**Screening crystals of space group Pmn2_1 by Young's modulus**

We look for the crystal among 9 crystals of space group Pmn2_1 whose Young's modulus is 31.26 GPa, within 4.00 GPa, and calculate the Young's modulus of one candidate at a time with SevenNet-0 in SevenNet 0.13.0. Earlier calculations supply the volume per atom for all candidates, and the table below lists them.

| candidate | volume per atom (Å³) |
|---|---|
| Fe3NiB4 | 7.949 |
| MgCuO2 | 12.006 |
| ScMnNi2P2 | 12.768 |
| AlInAsP | 24.634 |
| NaBiSeS | 25.321 |
| FeAsI | 19.404 |
| NbHN | 9.584 |
| NiRuSi2 | 13.046 |
| IrRuSiGe | 14.682 |

Earlier results indicate that, within crystals of space group Pmn2_1, the Young's modulus is mostly lower where the volume per atom is larger. This trend guides the selection.

The first candidate is FeAsI, and its Young's modulus is 120.33 GPa. Since the value is too high, the search moves to NaBiSeS, whose volume per atom is larger at 25.321 Å³. Its result is 32.78 GPa. This matches the target of 31.26 GPa, and the search stops after two runs.